The search covers 14 crystals that contain sulfur, looking for a minimum direct gap of 1.18 eV within 0.03 eV. I calculated the minimum direct gap for one candidate at a time, with LDA in CP2K 2026.2.

Here is the formation energy of each candidate, taken from earlier calculations:

```
candidate,formation energy (eV/atom)
MgHgS2 (P-4m2),-0.84
AlGa2In3Se3S3 (Cm),-0.61
ZrS2 (P2_1/c),-1.76
CdZnS2 (P3m1),-0.77
Zn3HgS4 (P-4m2),-0.76
As2Te2S (R3m),-0.06
AlPS4 (I222),-0.68
Zn3CdS4 (P3m1),-0.85
Zn3PbS4 (P3m1),-0.74
CdS (wurtzite),-0.67
Zn2Cd2SeS3 (P3m1),-0.71
Al8Te3Se3S2 (P3m1),-0.60
Sn4Se3S5 (P3m1),-0.42
Zn4Te3S (Cm),-0.50
```

For crystals that contain sulfur, earlier results suggest a trend: the formation energy and the minimum direct gap tend to move in opposite directions, so those with a higher formation energy mostly have a smaller minimum direct gap. This guides which one to pick.

The search begins with Zn3HgS4. Its minimum direct gap is 1.06 eV. Too low, so the next choice is a crystal whose formation energy is lower. That is Zn3CdS4, at −0.85 eV/atom, and it comes out at 1.43 eV. Too high, so the next choice is a crystal whose formation energy is higher. That is CdZnS2, at −0.77 eV/atom, and it comes out at 1.20 eV. This is close enough to the target of 1.18 eV, so the search ends here, after three runs.